Using PET-OMAD-S+D3(BJ) in UPET 0.3.1, we calculate the surface energy of 10 films with (110) faces one at a time until one comes to 1.332 J/m², within 0.050 J/m².

The table below gives the mean nearest-neighbour distance for each candidate, as obtained in earlier calculations.

```json
[
  {"candidate": "CuInS2(110)", "crystal structure": "I-42d", "film": "9.7 Å", "mean nearest-neighbour distance (Å)": 2.2795},
  {"candidate": "AlP(110)", "crystal structure": "zinc blende", "film": "9.7 Å", "mean nearest-neighbour distance (Å)": 2.3286},
  {"candidate": "TiO2(110)", "crystal structure": "rutile", "film": "9.9 Å", "mean nearest-neighbour distance (Å)": 1.8742},
  {"candidate": "NaLiCl2(110)", "crystal structure": "P4/mmm", "film": "8.1 Å", "mean nearest-neighbour distance (Å)": 2.5490},
  {"candidate": "InN(110)", "crystal structure": "zinc blende", "film": "10.6 Å", "mean nearest-neighbour distance (Å)": 2.1123},
  {"candidate": "ScAlN2(110)", "crystal structure": "P4/mmm", "film": "8.5 Å", "mean nearest-neighbour distance (Å)": 2.0559},
  {"candidate": "TaAlO4(110)", "crystal structure": "C2/m", "film": "3.6 Å", "mean nearest-neighbour distance (Å)": 1.8397},
  {"candidate": "NaBr(110)", "crystal structure": "rock salt", "film": "12.6 Å", "mean nearest-neighbour distance (Å)": 2.8661},
  {"candidate": "YSc2N3(110)", "crystal structure": "I4/mmm", "film": "6.9 Å", "mean nearest-neighbour distance (Å)": 2.1947},
  {"candidate": "HfC(110)", "crystal structure": "zinc blende", "film": "5.4 Å", "mean nearest-neighbour distance (Å)": 2.1090}
]
```

Previous results for films with (110) faces point to a simple trend, in which those with a larger mean nearest-neighbour distance mostly have a lower surface energy. The choice of candidates follows this trend.

NaBr(110) goes first, with a surface energy of 0.495 J/m². Since this falls short, the next candidate should have a smaller mean nearest-neighbour distance. We take NaLiCl2(110), with 2.5490 Å, and get 0.335 J/m². With NaLiCl2(110), the result went away from the target, contrary to the rule of thumb. Clearly the mean nearest-neighbour distance is not the whole story, but we continue. To bring the result up, we choose ScAlN2(110), whose mean nearest-neighbour distance is smaller at 2.0559 Å. The calculation gives 1.777 J/m². From the last two results, a straight line reaches the target at a mean nearest-neighbour distance of about 2.2081 Å. We take YSc2N3(110) (2.1947 Å), the nearest remaining candidate, and get 1.722 J/m². Too high, so we move to a larger mean nearest-neighbour distance and try AlP(110) (2.3286 Å). Its result is 1.310 J/m². This crystal meets the target of 1.332 J/m² within the tolerance, which ends the search after five runs.